## Finding the biaxial strain in the (001) plane at which Ge2SiN4 (spinel) reaches a target volume per atom

The task is to find the biaxial strain in the (001) plane at which Ge2SiN4 (spinel) has a volume per atom of 9.19 Å³, to within 0.02 Å³. Calculations with PBEsol, performed in VASP 6.6.1, provide the answer. Runs are available at -2.25, -1.5, -0.75 and 0 % and at no other settings.

The first run, at 0 %, gives 9.39 Å³. Because the current value is too high and stretching a crystal usually gives it more volume, the setting is moved accordingly. The run at −0.75 % gives 9.31 Å³.

The last step went in the right direction but not far enough, so the next run is made further on, at −2.25 %. It gives 9.14 Å³. A straight line through the last two runs reaches the target at about −1.81 %. The nearest available setting is −1.5 %, which gives 9.22 Å³. Although the target of 9.19 Å³ lies between the results for −2.25 % and −1.5 %, which are adjacent among the available settings, neither is close enough. Setting −1.5 % comes closest, with 9.22 Å³. Interpolating linearly, the target would be reached at about −1.78 %.

The runs described in this section are listed below in chronological order.

| strain (%) | volume per atom (Å³) |
|---|---|
| 0 | 9.39 |
| −0.75 | 9.31 |
| −2.25 | 9.14 |
| −1.5 | 9.22 |